This report tracks a search among 12 crystals of four elements for a formation energy of -1.9544 eV/atom within 0.1000 eV/atom, using PBE in VASP, one candidate per run.

For guidance, the table gives the mean atomic mass of every candidate, already known.

| candidate | structure | mean atomic mass (u) |
|---|---|---|
| Al3Ga3Sb2As4 | Cm | 69.44 |
| Hf2Ti2C3N | R3m | 62.84 |
| YMn6Ge5Sn | P-6m2 | 69.26 |
| CuAgAs2Te2 | Pmn2_1 | 96.08 |
| TiZnNiO4 | Imma | 33.71 |
| Ca2NbAlO6 | P4/mmm | 29.60 |
| WMoSi2Ge2 | P4mm | 80.20 |
| Ba2Hf2SO5 | Pmmm | 74.37 |
| TmCoPdGe2 | P4/nmm | 95.91 |
| Zr2TiTaN4 | P4/mmm | 58.41 |
| NdTb2Mn11B4 | P6/mmm | 61.65 |
| Mg2SiSnN4 | Pc | 31.43 |

The choice is guided by earlier results for crystals of four elements: there, a higher mean atomic mass mostly means a higher formation energy. Starting with Zr2TiTaN4, we obtain a formation energy of -1.5015 eV/atom. Since the value is too high, we pick TiZnNiO4, whose mean atomic mass is lower at 33.71 u. The result is -1.9211 eV/atom. With the target, -1.9544 eV/atom, met, this is the crystal sought. The search ends after two runs.